The aim is to find the strain along [110] under uniaxial stress at which the transverse strain of Na2LiAlH6 (Fm-3m) reaches 0.33 %, to within 0.03 %. The transverse strain is calculated with PET-OMAD-S in UPET. Calculations are available only at the following settings: -2, -1, +1 and +2 %.

Starting at +1 %, the result is -0.16 %. Because a crystal that is stretched in one direction usually shrinks across it, a value that is too low points the search towards -2 %, where the result is 0.34 %. This value is acceptable, being within the tolerance, and the search concludes with two runs in all.